Which of 13 crystals of three elements has a mean nearest-neighbour distance of 2.64 Å (tolerance 0.04 Å)? Candidates are evaluated sequentially with PET-OMat-S in UPET. For guidance, the already known mean atomic mass of the candidates is tabulated below.

```
candidate         mean atomic mass (u)
Y2BiSb (R-3m)                      127
MnCdTe2 (Pmn2_1)                   106
Co2SnPb3 (Fmm2)                    143
MnNi2Sb (P4/mmm)                    74
Zn2CdS3 (Cmc2_1)                    57
CoPdB2 (Pmn2_1)                     47
Si3SnC2 (P321)                      38
Ti2CoPt (P4/mmm)                    87
VWSb2 (P-3m1)                      120
Li2IrO3 (C2/m)                      42
TiCo2W (P4/mmm)                     87
EuGaO3 (C2/m)                       54
MgCdTe2 (P4/mmm)                    98
```

Candidates are ordered using a trend found earlier for crystals of three elements, in which a higher mean atomic mass mostly goes with a larger mean nearest-neighbour distance.

For VWSb2, the first candidate, the calculated mean nearest-neighbour distance is 2.76 Å.

The next candidate, MnCdTe2, has a lower mean atomic mass of 106 u, chosen because the last result was too high. Its result is 2.77 Å.

For MnCdTe2, the deviation from the target increased against expectation. Mean atomic mass alone does not determine the outcome. The next candidate, Ti2CoPt, has a lower mean atomic mass of 87 u, chosen because the last result was too high. Its result is 2.66 Å.

This crystal is therefore identified as the one sought, and no further candidates are examined.